## A target maximum zone-centre phonon frequency without LO shift among crystals of three elements

Which of 9 crystals of three elements has a maximum zone-centre phonon frequency without LO shift of 749.3 cm⁻¹, within 20.0 cm⁻¹? Candidates are calculated one at a time with PBE in VASP 6.6.1.

The table below collects the volume per atom of each candidate, known from previous calculations.

| candidate | structure | volume per atom (Å³) |
|---|---|---|
| Sn3Se2S | P-3m1 | 26.851 |
| Cs2HfCl6 | Fm-3m | 34.271 |
| YNi2Ge2 | I4/mmm | 16.292 |
| SnSiO4 | I4_1md | 10.351 |
| Al2PN | Pmc2_1 | 14.997 |
| Li2SnPb | Heusler | 21.649 |
| GeSnN2 | R3m | 17.906 |
| Cs2PdCl4 | P4/mmm | 39.232 |
| ZrTiO4 | P-42_1m | 11.867 |

Earlier results for crystals of three elements show that those with a larger volume per atom mostly have a lower maximum zone-centre phonon frequency without LO shift. This guides the choice among the candidates.

Starting with Cs2HfCl6, the result is 315.5 cm⁻¹.

The result lies below the target, so the search moves to a smaller volume per atom. GeSnN2, at 17.906 Å³, gives 755.9 cm⁻¹.

The search ends with GeSnN2, which gives 755.9 cm⁻¹, close enough to 749.3 cm⁻¹.